**Finding the strain along [0001] under uniaxial stress that gives MoSe2 (R3m) the wanted uniaxial stress**

The question here is at which strain along [0001] under uniaxial stress the uniaxial stress of MoSe2 (R3m) reaches −1.02 GPa, within 0.09 GPa. We answer it with r2SCAN+D3(BJ) calculations in VASP. Only a fixed set of settings is available for runs, namely -2, -1, +1 and +2 %.

Our first run is at +1 %, with a result of 0.43 GPa.
We know that more stretching needs more tensile stress. With the current value too high, that points toward −2 %, which comes out at −1.08 GPa.
With −1.08 GPa at −2 %, we are within range of −1.02 GPa. The search needed two runs.